At which thickness of a film with (10-10) faces does InAs (wurtzite) reach a minimum direct gap of 1.876 eV, within 0.030 eV? Runs with PBE0+D3(BJ) in the unnamed plane-wave code answer this. The crystal structures used here had been relaxed with PBEsol. We can compute at 7.5, 11.2, 14.9 and 18.7 Å, and at no setting in between.

Starting at 14.9 Å: 1.685 eV. The value falls short of the target. A probe at 11.2 Å returns 1.857 eV. This result is close enough to 1.876 eV, and the search ends.